Which of these 14 crystals of three elements comes to a quasiparticle mass enhancement of 0.99, within 0.10? Each is calculated in turn with PBEsol+DMFT using w2dynamics. Before these calculations, the crystal structures had been relaxed with PBEsol. DMFT describes the paramagnet at 600 K. Previous calculations supply the following values of maximum instantaneous d-shell moment:

```
candidate          max. instantaneous moment of a d shell (μB)
Fe6Ge2B (P-62m)                                           2.20
Fe6SiGe2 (P-62m)                                          2.24
CrPt2W5 (P-4m2)                                           2.18
Cr3Pt2W3 (R32)                                            2.12
Ni2CuPt12 (I4/m)                                          1.05
TiAl10W (P312)                                            1.69
VGaCo2 (P4/mmm)                                           1.90
Mg2NbO3 (P-3m1)                                           1.53
TiVO4 (P-42_1m)                                           1.56
FeNiAs (P-62m)                                            2.12
Al5Co4Pt (P4/mmm)                                         1.32
HgPdS2 (P3m1)                                             0.99
TaVS5 (P-1)                                               1.96
NdAl2Ni (Cmcm)                                            0.98
```

For crystals of three elements, previous calculations show a trend: the maximum instantaneous d-shell moment and the quasiparticle mass enhancement mostly rise together. A larger maximum instantaneous d-shell moment therefore suggests a larger quasiparticle mass enhancement.

We begin with TiVO4. Its quasiparticle mass enhancement comes out as 2.58.

Too high. The next candidate should have a smaller maximum instantaneous d-shell moment, so we take NdAl2Ni (0.98 μB). Its result is 1.04.

This result lies within the tolerance, which identifies the crystal being searched for.